At which biaxial strain in the (111) plane does BaTaO3 (cubic perovskite) attain a volume per atom of 13.785 Å³, to within 0.030 Å³? This was determined from r2SCAN+rVV10 calculations performed with VASP. Calculations are available only at the following settings: -2, -1, 0, +1 and +2 %.

We began at 0 %, which yields 13.637 Å³. It is known that stretching a crystal usually gives it more volume. As the value so far was too low, the search moved to +1 %, where the result was 13.781 Å³. With the target of 13.785 Å³ reproduced within the tolerance, the search is complete.